We require a crystal, from 13 crystals that contain cobalt, whose density is 6.492 g/cm³ (tolerance 0.300 g/cm³). Each candidate is calculated in turn with SIESTA at the LDA level. The mean atomic mass of each candidate is already known and is listed below.

| candidate | mean atomic mass (u) |
|---|---|
| CoNi3Si3Ge (Pm) | 48.99 |
| CoSb2 (P2_1/c) | 100.82 |
| Al4CoNi (P4/mmm) | 37.59 |
| Co3O4 (Fd-3m) | 34.40 |
| CoPdPtW (Pmmm) | 136.07 |
| HfAlCoCu (Pmm2) | 81.99 |
| Al6Co5Rh (P4/mmm) | 46.62 |
| Zr4CoIr3Sb4 (P-43m) | 123.96 |
| LiCoO2 (R-3m) | 24.47 |
| CoNi (WC type) | 58.81 |
| CoPtO2 (R-3m) | 71.50 |
| Co2PtRuSi8 (P4/mmm) | 53.22 |
| Li4Co3NiO8 (R-3m) | 24.45 |

The selection draws on earlier results for crystals that contain cobalt, in which a higher mean atomic mass has mostly been accompanied by a higher density.

1. The first candidate is CoPtO2, with a density of 12.070 g/cm³.
2. Since the value is too high, the search moves to a lower mean atomic mass and takes Li4Co3NiO8 (24.45 u), which yields 5.257 g/cm³.
3. From the last two results, a linear estimate puts the target at a mean atomic mass of roughly 32.98 u. Among those left, Co3O4 is nearest with 34.40 u. It yielded 6.478 g/cm³.

This is the crystal sought, and the search ends after three runs.